**Locating a required mean nearest-neighbour distance among crystals of space group P-4m2 that contain tin**

Which of these 14 crystals of space group P-4m2 that contain tin reaches a mean nearest-neighbour distance of 2.799 Å, within 0.030 Å? Candidates are calculated singly with PET-OMat-S in UPET 0.3.1. Known beforehand is the mean atomic mass of every candidate:

```
candidate,mean atomic mass (u)
Si7Ge8Sn,56.02
Ca2Sn2Pb3Sb,132.62
LiHgSnSb2,113.95
CsNaSnN2,60.52
CsLiSnN2,57.31
Ni3Ag3Sn2,92.14
TiSnS4,49.14
MgSnN2,42.76
Si14GeSn,36.53
ZrHfPd2Sn2,120.00
Mn3Fe3Sn2N2,59.78
PtSnS4,73.67
CdSnN2,64.78
Hf3SnS8,75.89
```

Earlier results for crystals of space group P-4m2 that contain tin show that a higher mean atomic mass mostly goes with a larger mean nearest-neighbour distance. This guides the choice.

The first candidate is PtSnS4, with a mean nearest-neighbour distance of 2.464 Å. Since the value is too low, LiHgSnSb2 follows, its mean atomic mass being higher at 113.95 u. It yields 2.957 Å. Linear estimate from the last two results: a mean atomic mass of about 101.04 u. The closest remaining candidate is Ni3Ag3Sn2, at 92.14 u. It gives 2.701 Å. After three runs, the search for 2.799 Å stops without a match. The results and the search rule require a mean atomic mass between 92.14 u and 113.95 u, and none of the remaining candidates lies in that interval. The nearest value found was 2.701 Å, for Ni3Ag3Sn2.